The aim is a maximum zone-centre phonon frequency without LO shift of 241.14 cm⁻¹ (within 4.00 cm⁻¹) among 8 crystals of the CsCl type. rVV10 calculations in VASP treat one candidate at a time.

For each candidate, the volume per atom from earlier calculations is shown below.

```
candidate,volume per atom (Å³)
NbRu,16.347
TiNb,17.664
YZn,23.027
MgAg,18.608
TaNb,18.620
NbV,16.114
NbW,17.381
MgPd,16.368
```

Guided by earlier results for crystals of the CsCl type, in which a larger volume per atom mostly accompanies a lower maximum zone-centre phonon frequency without LO shift, the search picks candidates accordingly.

1. The calculation for TiNb comes first and returns 216.34 cm⁻¹.
2. A smaller volume per atom is needed, and NbRu (16.347 Å³) is calculated next, returning 135.92 cm⁻¹.
3. The result for NbRu moved away from the target, against the rule of thumb, so volume per atom is not the only factor. The search continues. Since the value is too low, NbV is tried next, having a smaller volume per atom of 16.114 Å³. It yields 240.99 cm⁻¹.

This identifies the crystal sought, which concludes the search.